At which pressure does the lattice parameter c of Al3B5N8 (P3m1) come to 25.69 Å, within 0.08 Å? This is determined here with PBE+D3(BJ) calculations carried out in VASP. It should be kept in mind that the runs are restricted to the settings 0, 1, 2 and 3 GPa.

Starting at 0 GPa, the calculation returns 26.87 Å.

Pressure usually shortens the lattice parameters, as is known from physics. With the current value too high, this fixes the side on which the next setting lies, and 2 GPa was therefore run. Its result was 25.74 Å. The result of 25.74 Å at 2 GPa is within the tolerance, and 2 GPa is taken as the answer. In all, two runs were needed.